Goal: the biaxial strain in its plane at which the mean nearest-neighbour distance of Al2SeS (single layer) reaches 2.390 Å, within 0.001 Å. Calculations with MACE-MPA-0 in MACE 0.3.16 answer this. Calculations can be run at -1.5, -0.75, 0, +0.75 and +1.5 % and at no other settings.

We start at 0 % and obtain 2.401 Å. It is known that stretching a crystal usually moves its atoms apart. With the value too high, the next setting is -0.75 %, and it gives 2.393 Å. The last step went the right way but not far enough, so the next run is at -1.5 %, further on. It gives 2.386 Å. Neither -1.5 % nor -0.75 %, adjacent among the available settings, comes within tolerance of the target, although 2.390 Å lies between their results. The nearer one is -0.75 % (2.393 Å). Interpolating linearly, the target would be reached at about -1.07 %.